I sought the share of In replaced by Al at which the density of GaIn3AsP3 (Cm) reaches 3.19 g/cm³ within 0.09 g/cm³, using PBEsol calculations in the unnamed plane-wave code. Calculations can be carried out only at the following settings: 0, 33.3, 50, 83.3 and 100 %.

The initial calculation at 83.3 % resulted in 3.50 g/cm³. The result is too high, but one point cannot show the direction of change, so I added a run at 50 %. This gave 4.12 g/cm³. A straight line through the last two runs reaches the target at about 100 %. The nearest available setting is 100 %, which gave 3.15 g/cm³. The result agrees with the target within the tolerance, and the search was complete after three runs.